At which biaxial strain in the (100) plane does the volume per atom of GeSnO4 (I-4m2) come to 11.021 Å³, within 0.030 Å³? We answer this with calculations using rigid-ion Morse in LAMMPS. The setup permits runs at -4.5, -3, -1.5 and 0 %. No intermediate or further settings enter the calculation.

We start at 0 % and obtain 11.691 Å³. So far the value is too high. We know that stretching a crystal usually gives it more volume. The next run therefore uses -1.5 % and returns 11.469 Å³.

A straight line through the two latest runs points to about -4.5 %. The closest available setting, -4.5 %, returns 11.015 Å³. With this result inside the tolerance around the target of 11.021 Å³, the search concludes after three runs.